Among films with (010) faces that contain tin, one crystal with the wanted surface energy

Here, 12 films with (010) faces that contain tin are candidates for a surface energy of 1.581 J/m², with a tolerance of 0.060 J/m². Their surface energies are calculated singly with PET-MAD-S 1.6, run in UPET, until one fits. The table below lists the candidates together with their mean nearest-neighbour distance, as obtained in earlier calculations.

```
candidate        crystal structure    film  mean nearest-neighbour distance (Å)
SnPb2TeSe2(010)               Imm2  12.4 Å                                 2.86
Hf2SiSn(010)                P2_1/m   7.8 Å                                 2.66
Sn2Sb2Se5(010)                  Cm   5.9 Å                                 2.64
Si2Ge2SnC(010)                  Cm   3.7 Å                                 2.05
Al2CdSnSb4(010)                 Cm  11.2 Å                                 2.69
GeSnSb2Te5(010)                 Cm   9.3 Å                                 2.86
SiSn2Pb(010)                P2_1/m   8.9 Å                                 2.65
Ca2SnO4(010)                  Pbam   9.7 Å                                 2.12
CuAuSn2(010)                  Imm2   5.2 Å                                 2.63
Si3Ge3SnC(010)                  Cm   9.6 Å                                 2.16
Sn3PbO8(010)                  Cmmm   6.9 Å                                 2.03
Si3GeSnC3(010)                  Cm   3.4 Å                                 1.91
```

The choice of candidates is guided by a trend seen in earlier results for films with (010) faces that contain tin, in which a larger mean nearest-neighbour distance is mostly accompanied by a lower surface energy.

For GeSnSb2Te5(010), the first crystal examined, the result is 0.215 J/m². With the value below the target, Si2Ge2SnC(010) is chosen for its smaller mean nearest-neighbour distance of 2.05 Å. Its result is 0.768 J/m². Since the value is too low, the next candidate should have a smaller mean nearest-neighbour distance. Si3GeSnC3(010), with 1.91 Å, gives 1.634 J/m². The result identifies this crystal as the one sought, which concludes the search.